The task is to find the share of Sc replaced by Y at which Sc2InN3 (Pmmm) has a density of 6.112 g/cm³, within 0.040 g/cm³, using MACE-MPA-0 in MACE 0.3.16. Calculations are available only at the following settings: 0, 25, 50, 75 and 100 %.

A first run is made at 75 %. It gives 6.298 g/cm³. This is too high, and one run does not show which way to go. A second run at 25 % gives 5.925 g/cm³. By a linear estimate, the target lies at about 50 %. The next run uses the nearest available setting, 50 %, and gives 6.140 g/cm³. The result meets the target of 6.112 g/cm³ within the tolerance, so no further run is needed. The search took three runs.